At which biaxial strain in the (001) plane does the density of TiTaV2O8 (Cm) reach 5.363 g/cm³, within 0.009 g/cm³? Calculations with PBEsol in the unnamed code answer this. Values are available at -3, -2, -1 and 0 %. Other settings have no entries.

The first run, at 0 %, gives 5.300 g/cm³. The current value is too low. The next setting is −2 %, because stretching a crystal usually lowers its density. The result is 5.424 g/cm³. A linear estimate from the last two runs gives about −1.0 %. We run at the nearest setting, −1 %, and get 5.364 g/cm³. This matches the target of 5.363 g/cm³ within the tolerance. The search stops after three runs.